The minimum direct gap is to be calculated, candidate by candidate, for 10 crystals that contain rubidium until one matches 7.0 eV within 0.2 eV. All runs use LDA in VASP. Before the calculations, each crystal structure was relaxed with r2SCAN.

The following table gives the known mean atomic mass of every candidate.

| candidate | mean atomic mass (u) |
|---|---|
| CsRbGe2Br6 (Pm) | 84.3 |
| Rb2TeCl6 (Fm-3m) | 56.8 |
| Rb2PdC2 (P-3m1) | 60.3 |
| Rb3SiH7 (P4/mbm) | 26.5 |
| Rb2NaAlF6 (Fm-3m) | 33.5 |
| CsRbPdBr5F (Imm2) | 82.6 |
| RbInTe2 (I4/mcm) | 113.9 |
| Rb2SnBr6 (Fm-3m) | 85.5 |
| CsRbPdIBr5 (Imm2) | 94.6 |
| RbAsF6 (R-3) | 34.3 |

Among crystals that contain rubidium, previous calculations indicate that those with a higher mean atomic mass tend to have a smaller minimum direct gap. The search uses this trend.

The first candidate is CsRbGe2Br6, with a minimum direct gap of 3.1 eV. The result falls short of the target. We turn to Rb2NaAlF6, whose mean atomic mass is lower at 33.5 u, and obtain 6.9 eV. The search concludes with this crystal, which matches the target.